## Share of Nb replaced by Ta as a control on the formation energy of Nb3WO8 (C2/m)

Which share of Nb replaced by Ta gives Nb3WO8 (C2/m) a formation energy of -2.4882 eV/atom, within 0.0004 eV/atom? We answer this with PBEsol calculations in VASP 6.6.1. Here the calculation accepts only a few settings, namely 0, 33.3, 66.7 and 100 %.

At 100 %, our first run yields -2.4892 eV/atom. Our first choice is the setting at one end of the range, and the result is too low. Only one side is left to search. We continue with 33.3 %, which gives -2.4769 eV/atom. Since 33.3 % and 100 % bracket the target, we try 66.7 %, which lies between them, and get -2.4883 eV/atom. We are now within the tolerance, so no further run is needed. The search takes three runs in total.